# Reaching a target density for InAs (zinc blende) by adjusting the share of In replaced by Al

We want the density of InAs (zinc blende) to equal 4.1 g/cm³, within 0.1 g/cm³. The setting we vary is the share of In replaced by Al. Each run is a PBEsol calculation in VASP 6.6.1. Keep in mind that only a few settings are available. They are 0, 25, 50, 75 and 100 %.

We begin at 50 %. The first run gives 4.8 g/cm³. The target is lower than this. With only one run, the direction is unknown. So we also calculate at 75 %, which yields 4.3 g/cm³.

We moved in the right direction, but not far enough. The next run is further on, at 100 %. It gives 3.7 g/cm³. The search ends without a match. The target is 4.1 g/cm³. It lies between the results for 75 % and 100 %, which are neighbouring settings. Neither result is within the tolerance. 75 % comes closest, with 4.3 g/cm³. By linear interpolation, the target would be reached at about 83 %.

Every run we made so far appears in the table below. The runs are listed from first to last.

| share replaced (%) | density (g/cm³) |
|---|---|
| 50 | 4.8 |
| 75 | 4.3 |
| 100 | 3.7 |